The question addressed here is at which biaxial strain in the plane normal to [111] the minimum direct gap of BeS (zinc blende) reaches 6.01 eV, within 0.02 eV. It is answered by r2SCAN calculations in the unnamed plane-wave code. Runs can be performed at 0, +0.42, +0.83, +1.67, +2.08 and +2.5 % and at no other settings.

Starting at 0 %, the calculation returns 6.22 eV. The search began at an extreme of the available settings. The value obtained there was too high, which leaves only settings on one side. Of these, +0.83 % is taken next and gives 6.13 eV. A linear estimate from the last two runs gives about +1.94 %. Since +2.08 % is the nearest available setting, it is used next, yielding 5.95 eV. From a linear estimate based on the last two runs, the target lies at about +1.66 %. The next run is therefore made at +1.67 %, the nearest available setting, and gives 6.02 eV. Since this is within the tolerance, the search terminates here, having required four runs.